## Adjusting the pressure to obtain a given lattice parameter a in MnNiSb (half-Heusler)

I looked for the pressure at which the lattice parameter a of MnNiSb (half-Heusler) reaches 5.753 Å, within 0.010 Å, by calculating it with PBEsol in Quantum ESPRESSO. Only 0, 5, 10, 15 and 20 GPa can be used as settings.

Starting at 0 GPa, I obtain 5.820 Å. I found the value to be too high. As pressure usually shortens the lattice parameters, the next setting to try was 10 GPa, and it gave 5.692 Å. A straight line through the last two runs reaches the target at about 5.2 GPa. The nearest available setting is 5 GPa, which gives 5.750 Å. The value is within the tolerance, so the search was complete after three runs.